Search among crystals that contain yttrium for a given effective hole mass

The search is for a crystal among 12 crystals that contain yttrium whose effective hole mass is 0.88 mₑ within 0.03 mₑ. Calculations with WC in FLEUR are done for one candidate at a time. The crystal structures had been relaxed beforehand with PBEsol, a different method from the one used here.

Values of minimum direct gap known from earlier calculations are listed below for each candidate:

| candidate | minimum direct gap (eV) |
|---|---|
| YScGa2N4 (R-3m) | 1.83 |
| YAlN2 (R-3m) | 2.03 |
| YSc2InN4 (I-4m2) | 0.70 |
| YSc4InN6 (Cm) | 1.10 |
| YTlBr4 (Cmmm) | 2.77 |
| YScN2 (P3m1) | 1.86 |
| YSc2GaN4 (Pmmm) | 0.49 |
| YNiSb (half-Heusler) | 1.27 |
| YSc2InN4 (P2/m) | 0.71 |
| KYO2 (R-3m) | 4.23 |
| YInO3 (R3c) | 2.75 |
| LiYS2 (R-3m) | 2.81 |

Earlier results for crystals that contain yttrium indicate that those with a larger minimum direct gap mostly have a larger effective hole mass, and the choice was guided by this.

The search begins with YScN2. Its effective hole mass comes out as 0.44 mₑ. As the result is below the target, YTlBr4 was chosen next for its larger minimum direct gap (2.77 eV). This gives 0.59 mₑ. Too low a value is obtained, so the search moves to a larger minimum direct gap. LiYS2, at 2.81 eV, gives 0.86 mₑ. This is therefore the crystal that was being looked for, with the target of 0.88 mₑ met within tolerance.